We look for the crystal among 11 crystals that contain oxygen whose density is 5.4 g/cm³, within 0.1 g/cm³, and calculate the density of one candidate at a time with r2SCAN in the unnamed plane-wave code.

We already know the mean atomic mass of every candidate and list it below.

<table>
<tr><th>candidate</th><th>mean atomic mass (u)</th></tr>
<tr><td>Sr4NbRhO8 (C2/m)</td><td>48.2</td></tr>
<tr><td>BaNaNb2O6 (P4/mmm)</td><td>44.2</td></tr>
<tr><td>Mg2GaIn3O8 (R-3m)</td><td>42.2</td></tr>
<tr><td>SiO2 (P6_322)</td><td>20.0</td></tr>
<tr><td>NbRuO4 (P2_1/c)</td><td>43.0</td></tr>
<tr><td>ScCoO3 (R-3c)</td><td>30.4</td></tr>
<tr><td>Zn2AlAgSO3 (Cm)</td><td>43.2</td></tr>
<tr><td>Zr3O2 (R-3c)</td><td>61.1</td></tr>
<tr><td>SrRu2PbO6 (Pmn2_1)</td><td>59.3</td></tr>
<tr><td>Mg4SiSnO8 (F-43m)</td><td>26.6</td></tr>
<tr><td>ZrSiGe2O8 (P2/m)</td><td>32.7</td></tr>
</table>

Earlier results indicate that, within crystals that contain oxygen, the density is mostly higher where the mean atomic mass is higher. This trend guides the selection. We begin with NbRuO4 and obtain 6.5 g/cm³. That is too high, so the next candidate has a lower mean atomic mass: ZrSiGe2O8, at 32.7 u. It gives 5.5 g/cm³. This crystal is the one the search looks for, so the search ends.